A screen of crystals of space group Fm-3m that contain oxygen for a chosen lattice parameter a

Among 10 crystals of space group Fm-3m that contain oxygen, one with a lattice parameter a of 7.9917 Å, within 0.0200 Å, was searched for by calculating candidates one by one with MACE-MPA-0 in MACE. Known values of the mean atomic mass for all candidates are given in the following table.

| candidate | mean atomic mass (u) |
|---|---|
| Ca2TiTaO6 | 40.50 |
| NbSnPb2O6 | 72.20 |
| Sr2HgOsO6 | 66.21 |
| LiHf2BiO6 | 66.89 |
| Sr2CdOsO6 | 57.39 |
| Ba2HfTiO6 | 59.70 |
| Sr2ZrFeO6 | 41.83 |
| Sr2ZnOsO6 | 52.68 |
| ZrGe2SnO6 | 45.12 |
| Ba2CaIrO6 | 60.30 |

In earlier results for crystals of space group Fm-3m that contain oxygen, those with a higher mean atomic mass were mostly found to have a larger lattice parameter a, and the candidates were selected accordingly.

For Ba2CaIrO6, the first candidate, the calculated lattice parameter a is 8.4565 Å. Being too high, the value calls for a lower mean atomic mass. For Sr2ZrFeO6, with 41.83 u, the result is 8.0873 Å. Next, Ca2TiTaO6 was chosen for its lower mean atomic mass of 40.50 u, since the previous value was too high. It yields 7.9233 Å. With the results in hand and the search rule applied, the wanted crystal is expected to have a mean atomic mass between 40.50 u and 41.83 u. Among the candidates not yet tried, none lies in that range, and the search therefore ends here. The closest value was found for Ca2TiTaO6, namely 7.9233 Å.